Task: find the biaxial strain in the (001) plane that brings the mean nearest-neighbour distance of Li2MnO3 (C2/m) to 1.911 Å (tolerance 0.001 Å). Method: LDA, program: VASP 6.6.1. The set of settings for which results can be obtained is limited to -3, -1.5, 0, +1.5 and +3 %.

A first calculation at 0 % returns 1.914 Å. The current result is too high. It is known that stretching a crystal usually moves its atoms apart. The search therefore moves to -1.5 %, which yields 1.907 Å. Result: no setting is within the tolerance. The target 1.911 Å is bracketed by the neighbours -1.5 % and 0 %, but both miss it. Closest: 0 %, with 1.914 Å. Linear estimate for the target: about -0.6 %.